# Screening of crystals that contain niobium for a specified density

Among 9 crystals that contain niobium, a crystal with a density of 4.831 g/cm³, within 0.090 g/cm³, was sought by calculating the density of one candidate after another with r2SCAN+rVV10 in the unnamed code. The candidates are listed below together with their known mean atomic masses.

```
candidate                  mean atomic mass (u)
YNbO4 (P2_1)                              40.97
Nb2WMoSe6S2 (Pm)                          83.63
Nb2Si3C5 (Imm2)                           33.01
SrNbO3 (cubic perovskite)                 45.70
NbSnS4 (P-3m1)                            56.64
Nb3AsP2 (C2)                              69.26
Nb2S5 (Pmmn)                              49.44
SrLaNb2O6 (I-42m)                         50.83
NbMoSi3C5 (Cm)                            33.32
```

Earlier results for crystals that contain niobium show that those with a higher mean atomic mass mostly have a higher density, and this trend guided the choice. A calculation for Nb2Si3C5, the first candidate, yields 4.633 g/cm³. As the value is below the target, NbMoSi3C5 is chosen next for its higher mean atomic mass of 33.32 u, and it gives 4.773 g/cm³. Its result meets the target of 4.831 g/cm³ within the tolerance, which identifies it as the crystal sought.